## How to pick, from crystals that contain tin, a crystal with a given mean nearest-neighbour distance

Our question is which of 10 crystals that contain tin has a mean nearest-neighbour distance of 2.5843 Å, allowing a tolerance of 0.0300 Å. We calculate the mean nearest-neighbour distance with rev-vdW-DF2 in Quantum ESPRESSO, one candidate after another. Before calculating anything, we collect the known mean atomic mass of every candidate in a table.

```
candidate          mean atomic mass (u)
Cu2GeSnO4 (Cm)                    47.80
GeSnSb4Te8 (P2/m)                121.37
ZrPtSnSe6 (R3)                    97.65
GeSnCl4 (C2/m)                    55.52
SnPbTeSe2 (R3m)                  122.29
SnPbO2 (P4mm)                     89.48
GeSnTeSe (Pm)                     99.48
Cu2SnPbSe5 (P3m1)                 94.21
GeSnPbC (R3m)                    102.64
Tl2SnTe3 (C2/m)                  151.71
```

To choose among the candidates, we rely on earlier results for crystals that contain tin. In those, a higher mean atomic mass has mostly been accompanied by a larger mean nearest-neighbour distance.

Our first choice is GeSnTeSe. Its mean nearest-neighbour distance turns out to be 2.7326 Å. To bring the value down toward the target, we pick a crystal with a lower mean atomic mass, namely SnPbO2 with 89.48 u. It yields 2.2586 Å. A linear estimate from the last two results gives a mean atomic mass of about 96.35 u. The closest remaining candidate is ZrPtSnSe6, at 97.65 u. The result is 2.5848 Å. This crystal therefore meets the target of 2.5843 Å within the tolerance, and the search stops after three runs.